## Searching crystals of four elements for a target band gap

Which of 13 crystals of four elements has a band gap of 1.78 eV, within 0.10 eV? To find out, we calculate the band gap with PBEsol in GPAW for one candidate after another. The atomic positions and cell shapes were taken from a prior relaxation with PBE. Each candidate's mean atomic mass is known in advance and appears in the table below.

```
candidate            mean atomic mass (u)
TiTa2NbRu4 (Cmmm)                  113.37
Al2GaInO6 (P-6m2)                   33.45
Pt2RuMo3Si3 (P3m1)                  95.93
AlIn5As4P2 (Cm)                     80.23
Tl3AsSeS2 (Cm)                     118.74
SiGeN2O (Cm)                        28.95
Li2NbSbO6 (R-3)                     32.45
Fe3Pt3SbAs2 (P-62m)                113.82
K2NbBiO6 (Fm-3m)                    47.61
Nb3GeS4O (P-6m2)                    55.07
LuGaIn2O6 (R3)                      57.03
Hf2SnPbO6 (Amm2)                    77.89
HfTi2Sn3O9 (P4mm)                   51.62
```

Earlier results for crystals of four elements show that those with a higher mean atomic mass mostly have a smaller band gap. This guides the choice of the next candidate.

1. We start with Fe3Pt3SbAs2. Its band gap is 0.00 eV.
2. The value lies below the target. The next candidate, LuGaIn2O6, has a lower mean atomic mass of 57.03 u and yields 1.81 eV.

This is the crystal we were looking for, and the search ends here.